Crystals of three elements screened for a wanted maximum zone-centre phonon frequency without LO shift

The aim was to find, among 10 crystals of three elements, a crystal with a maximum zone-centre phonon frequency without LO shift of 717 cm⁻¹ within 20 cm⁻¹. Calculations used PBEsol in VASP 6.6.1, one candidate after another.

Earlier calculations give the volume per atom of every candidate. These values are listed below.

```
candidate  structure  volume per atom (Å³)
TiNb2N3       I4/mmm                  10.1
Sn2SbI          P3m1                  37.4
YScN2          P-4m2                  15.9
ScPd2Sn      Heusler                  17.1
Nb2GeO6        P-3m1                  10.6
Cs2BrF        P4/mbm                  34.1
Cs4SnS4        P-43m                  36.9
MgPdF6           R-3                  12.1
TlCu2Se2      I4/mmm                  20.2
HfTiO4          Cmmm                  11.3
```

Earlier results for crystals of three elements show that those with a larger volume per atom mostly have a lower maximum zone-centre phonon frequency without LO shift. We used this to guide the choice. For MgPdF6, the first candidate, the maximum zone-centre phonon frequency without LO shift is 596 cm⁻¹. To raise the result, we chose Nb2GeO6, whose volume per atom is smaller (10.6 Å³). This gives 716 cm⁻¹. Its value matches 717 cm⁻¹ within the tolerance, so this crystal is the one we looked for.